To find the biaxial strain in the (0001) plane at which the maximum zone-centre phonon frequency without LO shift of SiSn (wurtzite) comes to 313.8 cm⁻¹ (within 0.5 cm⁻¹), I did a series of CHGNet 0.3.0 calculations with the chgnet package. The setup allows runs at -0.5, 0, +0.5 and +1 %, but not at any other setting.

The run at -0.5 % came first, with 299.0 cm⁻¹. Because the starting run was at the edge of the settings and fell short, the candidates narrowed to one side. Running +0.5 % gave 312.4 cm⁻¹. Moving further in the same direction, to +1 %, gave 313.6 cm⁻¹. Since that falls inside the tolerance, no further runs were needed. In total it took three runs.

All of the runs above are collected here in the order I ran them.

```
strain (%)  max. phonon at Γ, no LO shift (cm⁻¹)
-0.5                                       299.0
0.5                                        312.4
1                                          313.6
```